# Looking for the right work function among films with (010) faces that contain lead

Among 14 films with (010) faces that contain lead, we calculate the work function of one candidate at a time with PBEsol in GPAW, looking for one within 0.05 eV of 4.70 eV. Previous calculations provide a starting point: the mean nearest-neighbour distance of each candidate, shown here.

```
candidate          crystal structure                     film  mean nearest-neighbour distance (Å)
Ba6SiGe3Pb2(010)                   –   8 Å, Pb at the surface                               3.0021
Si2Ge3Pb(010)                   Imm2                   12.2 Å                               2.4705
SnPb5Se6(010)                   C2/m                   19.3 Å                               2.9252
In2TlPb3(010)                      –  10 Å, Tl at the surface                               3.3076
CrPbO4(010)                     Cmmm                    6.7 Å                               1.9487
In2SnPb3(010)                      –  10 Å, Sn at the surface                               3.1513
Pb6SeS5(010)                    C2/m                   18.9 Å                               2.8352
MgIn2Pb3(010)                      –  10 Å, Mg at the surface                               3.1237
Si3Ge3PbC(010)                    Cm                    3.8 Å                               2.1945
Ge2Sn3Pb(010)                   Imm2                    6.7 Å                               2.7458
Si3GeSn6Pb2(010)                   –   8 Å, Pb at the surface                               2.6811
Pb3TeSe2(010)                   C2/c                    6.6 Å                               3.0034
Si3Ge3Sn2Pb4(010)                  –   8 Å, Pb at the surface                               2.6173
PbTe(010)                  NiAs type                    3.9 Å                               3.1031
```

For films with (010) faces that contain lead, earlier results show that mean nearest-neighbour distance and work function tend to move in opposite directions: a larger mean nearest-neighbour distance mostly means a smaller work function. We use this to pick the next candidate.

In2SnPb3(010) goes first, and its work function comes out at 3.86 eV. The value lies below the target. A crystal with a smaller mean nearest-neighbour distance should help, so Si3GeSn6Pb2(010) (2.6811 Å) is next, giving 4.09 eV. The result is below the target, so we turn to a crystal with a smaller mean nearest-neighbour distance, namely Si3Ge3PbC(010) (2.1945 Å), which gives 4.88 eV. The value lies above the target. A crystal with a larger mean nearest-neighbour distance should help, so Si2Ge3Pb(010) (2.4705 Å) is next, giving 4.73 eV. That matches the target of 4.70 eV, so this crystal is the one the search was after.